Which of 11 crystals of space group Imm2 reaches a shear modulus of 35.4 GPa, within 0.5 GPa? Candidates are calculated one after another with Stillinger-Weber in LAMMPS. The table lists the mean nearest-neighbour distance of every candidate, taken from earlier calculations.

```
candidate    mean nearest-neighbour distance (Å)
Zn5Te4Se                                   2.568
Zn3Cd2Te4Se                                2.646
Cd2HgS3                                    2.528
CdHg2Te3                                   2.798
Zn2HgTe3                                   2.668
Zn5Hg2Te6Se                                2.618
Cd2Hg3Te4Se                                2.736
Hg7SeS6                                    2.543
CdHg2Se3                                   2.625
Cd2HgTe2S                                  2.681
CdHg2S3                                    2.530
```

In earlier results for crystals of space group Imm2, the mean nearest-neighbour distance and the shear modulus mostly move in opposite directions. A candidate with a larger mean nearest-neighbour distance is therefore expected to have a lower shear modulus.

1. Candidate one, Zn3Cd2Te4Se, yields 21.8 GPa.
2. The value is too low. Cd2HgS3, whose mean nearest-neighbour distance is smaller at 2.528 Å, gives 35.2 GPa.

This is close enough to 35.4 GPa. The crystal sought has been found after two runs.